For KNa2Sb (Heusler), what pressure gives a density of 3.398 g/cm³ within 0.030 g/cm³? Calculations with PBEsol, done in VASP 6.6.1, will tell us. Keep in mind that the search is limited to the settings 0, 1.5, 3 and 6 GPa, because runs can only be carried out at these.

The first run, at 6 GPa, gives 3.669 g/cm³. The result so far is too high. Since pressure raises the density, the next setting should lie on the side that corrects this, so we ran 3 GPa, which gave 3.393 g/cm³. That is close enough to the target of 3.398 g/cm³, and no further runs were needed. In total the search took two runs.